## Search over strain along [0001] under uniaxial stress for a target lattice thermal conductivity at 300 K in ZnTe (wurtzite)

Our aim was to locate the strain along [0001] under uniaxial stress at which ZnTe (wurtzite) has a lattice thermal conductivity at 300 K of 17.99 W/(m K), allowing a deviation of 0.09 W/(m K), and we did this through a series of PBEsol calculations in GPAW 26.7.0. The calculations could only be carried out at 0, +0.8, +1.6 and +2.4 %, so the answer has to be read from these settings.

At 0 %, the first calculation returned 18.24 W/(m K). After the first run, made at an extreme of the range, came out too high, the direction of the search was fixed, and the following run at +1.6 % produced 17.34 W/(m K). From a linear estimate based on the last two runs we expected the target at about +0.44 %, so we ran at +0.8 %, the closest setting available, and obtained 17.97 W/(m K). That is close enough to the target of 17.99 W/(m K), and no further runs were needed.